Screening crystals that contain calcium for a target formation energy

The formation energy of 9 crystals that contain calcium is calculated one by one with MACE-MPA-0 (MACE) until one reaches −0.5202 eV/atom within 0.0900 eV/atom.

From earlier calculations, volume per atom is already available for each candidate:

| candidate | volume per atom (Å³) |
|---|---|
| SrCaZrTiO6 (P4/n) | 13.0 |
| Ca2HfSnO6 (P4mm) | 13.9 |
| CaRu2O6 (P-31m) | 13.3 |
| Ca2TiRuO6 (P4/mmm) | 12.0 |
| BaCaTa2O6 (I-42m) | 13.4 |
| CaGeSnPb5O2 (Amm2) | 25.4 |
| CaScSi (P4/nmm) | 24.2 |
| BaCaLuAsO6 (P4_2/mmc) | 13.1 |
| Ca2Ti2S5O (Fmm2) | 18.9 |

For crystals that contain calcium, earlier results give a trend: where the volume per atom is larger, the formation energy is mostly higher. The choice of candidates follows this.

1. The first candidate, Ca2HfSnO6, gives −2.8599 eV/atom.
2. This is too low, so the next candidate has a larger volume per atom: CaGeSnPb5O2, with 25.4 Å³. It gives −0.5832 eV/atom.

This is the crystal sought. Search closed.